Exercise: screening crystals of two elements for a target maximum zone-centre phonon frequency without LO shift

The task is to find, among 10 crystals of two elements, a crystal with a maximum zone-centre phonon frequency without LO shift of 145 cm⁻¹, within 20 cm⁻¹. The maximum zone-centre phonon frequency without LO shift is computed for one candidate after another, using MACE-MPA-0 in MACE 0.3.16.

Earlier calculations provide one number per candidate, the mean nearest-neighbour distance. The table shows them.

```
candidate            mean nearest-neighbour distance (Å)
LiH (P6_3/mmc)                                    1.8752
Nb2O5 (Cmmm)                                      1.9619
Co3Cu (P4/mmm)                                    2.4776
In2S3 (R-3c)                                      2.5781
Rb2S (antifluorite)                               3.3868
Si2Ge3 (R3m)                                      2.4065
ZrS2 (Pca2_1)                                     2.5327
SnS2 (Fd-3m)                                      2.5938
PdRh (P4/mmm)                                     2.7432
MgSe (zinc blende)                                2.6009
```

Earlier results give us a guide for crystals of two elements. In them, the mean nearest-neighbour distance and the maximum zone-centre phonon frequency without LO shift mostly move in opposite directions. So a larger mean nearest-neighbour distance points to a lower maximum zone-centre phonon frequency without LO shift.

Step 1: calculate Nb2O5. The result is 757 cm⁻¹. That value is too high. A larger mean nearest-neighbour distance should help, so we try MgSe (2.6009 Å). The result is 252 cm⁻¹. A straight line through the last two results puts the target at a mean nearest-neighbour distance of about 2.7363 Å. Of the remaining crystals, PdRh comes nearest, with 2.7432 Å. It gives 189 cm⁻¹. The result exceeds the target. The next candidate should have a larger mean nearest-neighbour distance. We take Rb2S, whose mean nearest-neighbour distance is 3.3868 Å, and obtain 131 cm⁻¹. The result agrees with the target 145 cm⁻¹ within the tolerance. The search ends with this crystal after four runs.